For Cs2LiSbI6 (Fm-3m), the pressure is varied until the volume per atom reaches 37.57 Å³ within 0.40 Å³, with each run calculated by PET-OMAD-S in UPET. At settings other than 0, 1.5, 3 and 6 GPa, no runs could be done.

A first run at 0 GPa results in 40.94 Å³. Up to this point the value was too high. It is known that pressure lowers the volume per atom, so the search moved to 1.5 GPa and obtained 37.77 Å³. This meets the target within the tolerance, which ended the search.